# Search over strain along the line at right angles to a shortest lattice vector under uniaxial stress for a target band gap of CdSn3O4 (single layer)

At which strain along the line at right angles to a shortest lattice vector under uniaxial stress does the band gap of CdSn3O4 (single layer) reach 2.505 eV, within 0.008 eV? HSE06@PBE calculations in GPAW are used to find out. The crystal structures had been relaxed with PBEsol before these calculations. Only -2, -1, 0, +1 and +2 % can be used as settings for the runs.

We start at +1 % and obtain 2.636 eV. The result is above the target. A run at +2 % shows which way to move, giving 2.661 eV. The change was in the wrong direction. A run at 0 %, on the opposite side, yields 2.614 eV. The last step went the right way but not far enough. Going further, to −2 %, gives 2.505 eV. With the result this close to 2.505 eV, within the tolerance, no further runs are needed. The search took four runs.

Below is a list of all runs, from first to last.

| strain (%) | band gap (eV) |
|---|---|
| 1 | 2.636 |
| 2 | 2.661 |
| 0 | 2.614 |
| −2 | 2.505 |